The goal is a mean nearest-neighbour distance of 2.2574 Å for RuP2 (Pnnm), give or take 0.0020 Å. The question is what pressure gets there. We use SevenNet-l3i5 calculations in SevenNet 0.13.0 to find out. Runs were possible at a fixed set of settings only. These were 0, 4, 8 and 12 GPa.

The first run is at 0 GPa. It gives 2.2876 Å. The current value is too high. Here the physics helps, since pressure usually brings the atoms closer together. The next setting is therefore 8 GPa. It gives 2.2560 Å. This is close enough to the target of 2.2574 Å. The search stops after two runs.